This search goes through 10 crystals that contain iridium to find one with a maximum atomic spin moment of 2.71 μB, within 0.20 μB. The maximum atomic spin moment is calculated for one candidate at a time, using PBE+U in VASP. The table below lists the volume per atom for each candidate, as found in earlier calculations.

```
candidate,volume per atom (Å³)
EuIn2Ir4Si4 (I-42m),18.50
Sr3V2IrO9 (C2/c),12.62
Eu3Ir4Ge16 (I4/mmm),20.89
Ba3Cr2IrO9 (P6_3/mmc),13.53
Gd6Al16Ir7 (Fm-3m),17.62
Cr2IrO6 (P4_2/mnm),10.61
Gd4Ir9Ge5 (R-3m),17.81
Eu4CdIr (F-43m),32.69
GdIr2P2 (P3_221),18.33
Eu2Ga9Ir3 (Cmcm),17.78
```

The choice is guided by a trend seen in earlier results for crystals that contain iridium: the ones with a larger volume per atom mostly have a larger maximum atomic spin moment.

1. The first candidate is Gd6Al16Ir7, and its maximum atomic spin moment comes out as 6.95 μB.
2. That is too high. The next candidate, Cr2IrO6, has a smaller volume per atom (10.61 Å³) and gives 2.82 μB.

This crystal meets the target of 2.71 μB within the tolerance, and the search ends.